Target effective hole mass across crystals of space group Pm that contain nitrogen

One at a time, 8 crystals of space group Pm that contain nitrogen are calculated with PBEsol in VASP until one reaches an effective hole mass of 0.44 mₑ, within 0.02 mₑ. Earlier calculations give the band gap of each candidate:

```json
[
  {"candidate": "TiSi4GeN8", "band gap (eV)": 2.04},
  {"candidate": "Au2SeC2SN2", "band gap (eV)": 1.72},
  {"candidate": "Sc4GaIn3N8", "band gap (eV)": 1.06},
  {"candidate": "Ga3In2B3N8", "band gap (eV)": 0.37},
  {"candidate": "Al2BAsN4", "band gap (eV)": 1.22},
  {"candidate": "Y2Sc5InN8", "band gap (eV)": 0.31},
  {"candidate": "Cu2SeC2SN2", "band gap (eV)": 1.99},
  {"candidate": "Ag2SeC2SN2", "band gap (eV)": 1.91}
]
```

For crystals of space group Pm that contain nitrogen, earlier results show band gap and effective hole mass mostly rising together. A larger band gap therefore points to a larger effective hole mass.

First calculated is Cu2SeC2SN2: 0.55 mₑ. Since the result lies above the target, Au2SeC2SN2 comes next, with a smaller band gap of 1.72 eV. Its value is 0.93 mₑ. The value of Au2SeC2SN2 went the wrong way, so the band gap does not settle the result on its own. The search continues. Since the result lies above the target, Ga3In2B3N8 comes next, with a smaller band gap of 0.37 eV. Its value is 0.55 mₑ. Above the target. Next is Y2Sc5InN8, whose band gap is smaller at 0.31 eV, giving 0.43 mₑ. This is the crystal the search was looking for.